Searching among films that contain sodium for a target ionisation energy

Out of 8 films that contain sodium, we wanted the one whose ionisation energy is 4.85 eV, give or take 0.20 eV. Each candidate was calculated in turn with LDA, using CP2K 2026.2. The crystal structures themselves had been relaxed beforehand with a different method, r2SCAN.

Previous calculations provide the band gap of all candidates, as follows:

| candidate | crystal structure | film | band gap (eV) |
|---|---|---|---|
| NaCdSb(010) | Pnma | 11.8 Å | 0.19 |
| NaNiO2(100) | C2/m | 5.0 Å | 0.21 |
| NaMgF3(001) | Pnma | 8.0 Å | 5.59 |
| NaIO4(001) | I4_1/a | 11.4 Å | 2.40 |
| KNaTe(001) | Pnma | 4.6 Å | 1.89 |
| Na3BrCl2(110) | I4/mmm | 5.7 Å | 4.62 |
| NaSbO3(11-20) | R-3 | 8.0 Å | 1.80 |
| Na3SbS4(001) | I-43m | 17.8 Å | 1.83 |

Earlier results for films that contain sodium show that those with a larger band gap mostly have a higher ionisation energy. That gives a sensible way to choose which candidate to try. Starting with NaIO4(001), the calculated ionisation energy is 8.36 eV. Too high, so the next choice is a crystal whose band gap is smaller. That is NaCdSb(010), at 0.19 eV, and it comes out at 4.10 eV. A linear estimate from the last two runs gives a band gap of roughly 0.58 eV. The nearest crystal still available is NaNiO2(100) (0.21 eV), with a result of 6.79 eV. So the search ends here with no hit. It is worth seeing how that conclusion is reached. The results and the guiding rule together say the wanted crystal should have a band gap between 0.19 eV and 0.21 eV, and when I checked the candidates we had not run yet, none of them fell between those values. The closest result was NaCdSb(010)'s, at 4.10 eV.